Among 9 crystals that contain silicon, one with a minimum direct gap of 1.01 eV (tolerance 0.20 eV) is sought. Each candidate is calculated in turn with HSE06@PBE in GPAW 26.7.0. Before these calculations, the structures were relaxed using LDA. The table gives the known mean atomic mass for every candidate.

```
candidate	structure	mean atomic mass (u)
Si4GeSn5	Imm2	77.85
SiO2	P4_32_12	20.03
Si5Sn	C2/m	43.19
SiGeO4	I4_1md	27.45
Zn4Si3GeAs8	P-4	63.61
SiGe3	P6_3mc	61.49
SiGe	R-3m	50.36
HfSi2N4	Pm	41.53
HfSiSnO6	P2	46.81
```

Guide: for crystals that contain silicon, earlier results show a smaller minimum direct gap mostly where the mean atomic mass is higher.

1. The first candidate is SiGe, with a minimum direct gap of 1.58 eV.
2. Above the target, so a higher mean atomic mass is needed: SiGe3, at 61.49 u, gives 0.91 eV.

So this crystal is the one sought.